For In5Sb3P2 (Imm2), I searched for the share of In replaced by Ga that gives a mean nearest-neighbour distance of 2.4605 Å within 0.0100 Å, using calculations with r2SCAN in VASP 6.6.1. Runs were possible only at 0, 20, 60, 80 and 100 %, so I had to choose from these values.

I started at 80 % and got 2.4812 Å. With the value too high and only one point so far, I needed a second run to see the trend. At 20 % I got 2.5968 Å.

I drew a straight line through my last two results, which crosses the target near 91 %. The nearest setting available was 100 %, giving 2.4567 Å. Because this result is within the tolerance of the target, I did not need any further runs.